How the biaxial strain in the (001) plane sets the density of In5As4P (I-4m2)

Our aim is a density of 5.20 g/cm³ for In5As4P (I-4m2), within 0.01 g/cm³, by choosing the biaxial strain in the (001) plane. We find the right setting through PET-OMat-S+D3(BJ) calculations done with UPET. We are restricted here to a fixed set of settings, namely 0, +1.5, +3 and +4.5 %.

We start with 0 % and obtain 5.37 g/cm³. The result is too high. Physics helps with the next choice here: stretching a crystal usually lowers its density. Following this, we move to +1.5 %, which gives 5.31 g/cm³. Fitting a straight line to the last two points, we expect the target at roughly +4.2 %. The closest available choice, +4.5 %, yields 5.20 g/cm³. That lies close enough to the target of 5.20 g/cm³, and the search is complete after three runs.